**Search for the biaxial strain in the (010) plane that gives GeSn3O8 (C2/m) a target density**

Target: a density of 6.827 g/cm³ for GeSn3O8 (C2/m), within 0.020 g/cm³, reached by adjusting the biaxial strain in the (010) plane. Each run is a rigid-ion Morse calculation in LAMMPS 22 Jul 2025. Only the settings 0, +1.5, +3 and +4.5 % can be used for runs.

First, +1.5 % is tried, giving 6.688 g/cm³.

So far the result is too low. It is known that stretching a crystal usually lowers its density. The next setting was therefore 0 %, which gave 6.831 g/cm³.

This is close enough to the target. The search was completed in two runs.

Interpolation between runs puts exactly 6.827 g/cm³ at about +0.04 %.